Among 11 films that contain selenium, which one reaches an ionisation energy of 5.764 eV, to within 0.060 eV? Candidates are calculated one by one with PBE in the unnamed plane-wave code.

Earlier calculations already give the mean nearest-neighbour distance for every candidate. These values are collected in the following table.

| candidate | crystal structure | film | mean nearest-neighbour distance (Å) |
|---|---|---|---|
| Sb4Te3Se3(110) | C2/m | 7.0 Å | 2.706 |
| GaInSe3(11-20) | R3c | 6.8 Å | 2.477 |
| Bi2Sb2Te5Se(010) | Cm | 4.3 Å | 2.771 |
| PbSe(001) | rock salt | 9.4 Å | 3.011 |
| ZnBe3TeSe2S(010) | Cm | 7.6 Å | 2.168 |
| MgZn3Se2S2(11-20) | P3m1 | 6.0 Å | 2.367 |
| La4Se3N2(100) | Pnnm | 14.4 Å | 2.547 |
| CdHg4TeSe4(010) | Imm2 | 9.0 Å | 2.653 |
| MgZnSeS(11-20) | P3m1 | 6.0 Å | 2.378 |
| Cd2Hg2SeS3(11-20) | P3m1 | 10.7 Å | 2.500 |
| ZnCd3Se2S2(010) | Cm | 4.2 Å | 2.416 |

Earlier results for films that contain selenium show that those with a larger mean nearest-neighbour distance mostly have a lower ionisation energy. This guides the choice of the next candidate.

1. Starting with ZnCd3Se2S2(010), the ionisation energy is 5.897 eV.
2. That is too high, so the next candidate should have a larger mean nearest-neighbour distance: Cd2Hg2SeS3(11-20), with 2.500 Å. It gives 5.607 eV.
3. A linear estimate from the last two results gives a mean nearest-neighbour distance of about 2.455 Å. The closest remaining candidate is GaInSe3(11-20) (2.477 Å). Its result is 5.752 eV.

So this is the crystal that fits the target of 5.764 eV. The search ends after three runs.